### Locating the pressure at which LaAgO2 (R-3m) reaches a target minimum direct gap

The aim is to find the pressure that brings the minimum direct gap of LaAgO2 (R-3m) to 4.36 eV, within 0.01 eV. We answer this with HSE06@PBE in GPAW. The crystal structures come from a prior relaxation with PBEsol. The available settings are limited to 0, 2.5, 5 and 10 GPa.

The search begins at 0 GPa, which gives 4.43 eV. Since the first run starts from the edge of the range and gives too high a value, the search can only move one way. The run with 5 GPa follows and gives 4.36 eV. This satisfies the tolerance, and the search concludes.